The aim was to find the biaxial strain in the (001) plane at which the density of TiCl4 (P2/c) reached 2.574 g/cm³, within 0.004 g/cm³. This was answered with PET-MAD-S 1.6+D3(BJ) calculations in UPET. Only the settings -2.4, -1.6, -0.8 and 0 % were available for the runs.

At 0 %, the first run gave 2.540 g/cm³. The next setting, -1.6 %, was chosen on the side indicated by the fact that stretching a crystal usually lowers its density, as the value so far was too low. It gave 2.601 g/cm³. A linear estimate from the last two runs put the target at about -0.89 %. The run was made at -0.8 %, the nearest available, and gave 2.572 g/cm³. With this the target was reached within the tolerance. The search took three runs in total.

The following table lists the runs in the order they were made.

```
strain (%)  density (g/cm³)
0                     2.540
-1.6                  2.601
-0.8                  2.572
```